Task: pick out, from 10 crystals that contain zinc, one with a mean nearest-neighbour distance of 2.1256 Å (within 0.0300 Å). The mean nearest-neighbour distance comes from PBEsol runs in Quantum ESPRESSO, one crystal per run. The mean atomic mass is already known for every candidate. It is listed below.

| candidate | structure | mean atomic mass (u) |
|---|---|---|
| Mg6ZnCdO8 | P2/m | 28.2 |
| Zn3HgPbS5 | R3m | 76.4 |
| Ti2Zn | I4/mmm | 53.7 |
| MgZnS2 | Cm | 38.5 |
| ZnHg4Te4Se | R3m | 145.7 |
| MgZnO2 | C2/m | 30.4 |
| Mg3ZnGe4O12 | C2 | 31.0 |
| La2ZnPd | P4/mmm | 112.4 |
| La2Zn3Ni4Ge3 | P6/mmm | 77.2 |
| MgZnCdS3 | C222_1 | 49.7 |

Among crystals that contain zinc, a higher mean atomic mass mostly goes with a larger mean nearest-neighbour distance. We use this to choose the next candidate. We begin with MgZnS2. It gives 2.3503 Å. The result is above the target. We move to Mg6ZnCdO8, with a lower mean atomic mass of 28.2 u. Its result is 2.1136 Å. That matches 2.1256 Å. The search ends after two runs.